Finding a target band gap among crystals that contain mercury

Among 8 crystals that contain mercury, we look for one with a band gap of 2.35 eV, within 0.07 eV. We calculate candidates one by one with PBE in FLEUR. The calculations start from crystal structures that PBE+D3(BJ) has already relaxed.

We already know the mean atomic mass of every candidate, as the table shows.

```
candidate    structure  mean atomic mass (u)
HgSe          wurtzite                 139.8
HgSe       zinc blende                 139.8
CdHgBr4          P-4m2                 105.4
HgO               Pnma                 108.3
CdHgI4            C2/m                 136.8
HgSe         NiAs type                 139.8
HgSe            P3_221                 139.8
CdHgCl4           C2/m                  75.8
```

For crystals that contain mercury, earlier results link a higher mean atomic mass to a smaller band gap in most cases. We let this steer the search.

Our first choice, HgO, yields 1.12 eV. Since the value lies below the target, we move to a lower mean atomic mass and take CdHgCl4, at 75.8 u. It yields 2.31 eV. The result lies within the tolerance of the target, which makes this the crystal we seek.